## Which strain along [001] under uniaxial stress gives ZrHfO4 (I4_1/a) the effective electron mass we want?

For ZrHfO4 (I4_1/a), the aim is an effective electron mass of 0.87 mₑ, within 0.01 mₑ. The question is what strain along [001] under uniaxial stress gets there, and PBEsol calculations in VASP answer it. Not every setting is open to calculation. Runs can be carried out at -2.4, -1.2, 0, +1.2 and +2.4 % only.

At -1.2 %, the starting point, the result is 0.77 mₑ. That is too low, and one run does not show which way to go, so a second run is made at -2.4 %. It gives 0.74 mₑ.

Going by a straight line through the last two runs, the target should be near +2.8 %. The nearest setting, +2.4 %, produces 0.87 mₑ. Close enough: the search is complete.